Tuning the strain normal to the plane of ScGaInN3 (Imm2) through the biaxial strain in the (001) plane

At which biaxial strain in the (001) plane does ScGaInN3 (Imm2) attain a strain normal to the plane of 2.7 % within 0.3 %? I address this question with PET-OMat-S in UPET. For this question I was limited to -2.4, -1.2, +1.2 and +2.4 %.

The initial run at -1.2 % gives a value of 1.4 %. At this point my result was too low. It is known that a crystal that is stretched in a plane usually gets thinner across it, so the next setting I chose was -2.4 %, and it yielded 2.8 %. This is close enough to 2.7 % to meet the tolerance, and I stopped there.